# Finding the share of S replaced by Se that gives CuAg2C3S3N3 (Cm) a chosen volume per atom

The aim is to find the share of S replaced by Se that gives CuAg2C3S3N3 (Cm) a volume per atom of 20.5 Å³, to within 0.1 Å³. Runs with r2SCAN in the unnamed plane-wave code settle the question. Runs are available only at the following settings: 0, 33.3, 66.7 and 100 %.

Starting at 33.3 %, the calculation gives 21.5 Å³. Too high so far. To find out which way to move, a second run is done at 100 %, with a result of 23.3 Å³. The step went in the wrong direction, so the search turns around to 0 %, which gives 20.5 Å³. This is close enough to 20.5 Å³, so no further runs are needed.